## Search among crystals of space group Cc for a target band gap

Among 10 crystals of space group Cc, a band gap of 0.6 eV (tolerance 0.1 eV) is sought. Each candidate is calculated in turn with LDA using GPAW 26.7.0. The structures used here come from an earlier relaxation with PBE.

The following table gives the known mean atomic mass of every candidate.

```
candidate  mean atomic mass (u)
ZnPdIr2B2                    96
BiSbS3                       85
BiSbSe3                     114
BiSbTe3                     143
In2SbAs                     107
Zn2CdSe3                     80
Li2GeS3                      30
In3Sb2As                    110
TiWO5                        45
AlGaInP3                     51
```

Trend from earlier results, limited to crystals of space group Cc: higher mean atomic mass, mostly smaller band gap. Candidates are picked accordingly.

Run 1 is Li2GeS3. Its band gap is 2.2 eV. The value is above the target, so ZnPdIr2B2 comes next. Its mean atomic mass, 96 u, is higher, and its result is 0.0 eV. A linear estimate from the last two results gives a mean atomic mass of about 78 u. The closest remaining candidate is Zn2CdSe3 (80 u), which yields 0.6 eV. The target value 0.6 eV is met by this crystal, and the search stops.